In search of the right biaxial strain in the (100) plane: the density of YSc2N3 (P4/mmm)

The aim here is to find the biaxial strain in the (100) plane at which YSc2N3 (P4/mmm) attains a density of 5.080 g/cm³, to within 0.010 g/cm³. The answer comes from calculations with PBEsol, run in VASP 6.6.1. Within this study, a crystal can be computed at -1.5, -0.75, 0, +0.75 and +1.5 % only.

The first run, at +0.75 %, gives 4.906 g/cm³. It is well established that stretching a crystal usually lowers its density. As the current result was too low, the setting 0 % was the sensible next choice, and it returned 4.962 g/cm³. The two latest results, joined by a straight line, suggest about −1.58 %. At −1.5 %, the closest available value, the calculation gives 5.074 g/cm³. This meets the target within the tolerance, and three runs were needed in all.